Target: a density of 6.47 g/cm³ ± 0.03 g/cm³ for HfSnSe2S2 (P3m1). Setting varied: pressure. Method: LDA in GPAW 26.7.0. Runs are available only at 0, 1, 2 and 4 GPa.

At 0 GPa, the starting point, the result is 6.29 g/cm³. Because pressure raises the density, a value that is too low calls for a move toward 2 GPa. That run gives 6.61 g/cm³.

From the last two runs, a straight line places the target at roughly 1.1 GPa, so the nearest available setting, 1 GPa, is run next and gives 6.47 g/cm³. The result matches the target of 6.47 g/cm³ within the tolerance, so the search stops after three runs.